# Finding a target electron affinity among films that contain nitrogen

This search goes through 12 films that contain nitrogen to find an electron affinity of 3.23 eV, within 0.09 eV. We calculate the electron affinity with PW91 in SIESTA for one crystal at a time. PBEsol provides the relaxed crystal structures that these calculations start from. The following table collects the band gap of the candidates, as earlier calculations give it.

| candidate | crystal structure | film | band gap (eV) |
|---|---|---|---|
| Si4SbN3O2(110) | – | 9 Å, Sb at the surface | 0.68 |
| MgGeN2(100) | Pna2_1 | 11.0 Å | 1.39 |
| TiSiN2O(010) | Cc | 8.7 Å | 1.72 |
| Al5In2N7(110) | – | 11 Å, In at the surface | 0.53 |
| Al2PN(11-20) | P3m1 | 3.5 Å | 2.62 |
| B2PN(11-20) | R3m | 8.7 Å | 0.24 |
| Ga2AsN(11-20) | P3m1 | 7.1 Å | 0.67 |
| AlGa2P2N(100) | Imm2 | 5.4 Å | 0.17 |
| YSc2InN4(100) | I-4m2 | 11.6 Å | 1.00 |
| Al5B2N7(110) | – | 11 Å, B at the surface | 1.24 |
| Ge3N4(0001) | P6_3/m | 4.6 Å | 0.37 |
| GaInN2(010) | Cm | 5.0 Å | 0.68 |

The choice follows a trend from earlier results for films that contain nitrogen: those with a larger band gap mostly have a smaller electron affinity.

We begin with Al5B2N7(110) and obtain 5.25 eV. The result lies above the target. We therefore turn to Al2PN(11-20), whose band gap of 2.62 eV is larger, and obtain 3.04 eV. Since the value is too low, we choose TiSiN2O(010), with a smaller band gap of 1.72 eV. The calculation gives 3.26 eV. This value meets the target of 3.23 eV, so the search has found its crystal.